## Screening films with (110) faces for a given ionisation energy

Among 9 films with (110) faces, we look for one with an ionisation energy of 3.726 eV, within 0.200 eV. Each candidate is calculated in turn with TASK in VASP. Each crystal structure had been relaxed with HSE06 beforehand. For each candidate, the band gap is already known from previous calculations:

```
candidate      crystal structure    film  band gap (eV)
Sr2SnO4(110)                Cmce  13.0 Å            4.1
Sr2MgSb2(110)             Cmc2_1   9.2 Å            1.8
HC2N3(110)                Cmc2_1  11.6 Å            3.8
ZnMoO4(110)                 P2/c   7.2 Å            3.3
MoO2(110)               fluorite   8.7 Å            0.7
ScTaO4(110)                 P2/c   3.7 Å            4.9
Ba3ZnN2O(110)             P4/mmm  14.4 Å            1.3
MgSiO3(110)                 Cmcm  10.3 Å            5.6
CuBSe2(110)                I-42d   9.3 Å            1.6
```

Among films with (110) faces, a larger band gap has mostly gone with a higher ionisation energy in earlier results, and the search uses this. We begin with ZnMoO4(110). Its ionisation energy comes out as 8.202 eV. The result is above the target. We turn to MoO2(110), whose band gap is smaller at 0.7 eV, and obtain 3.698 eV. This result lies within the tolerance, which identifies the crystal being searched for.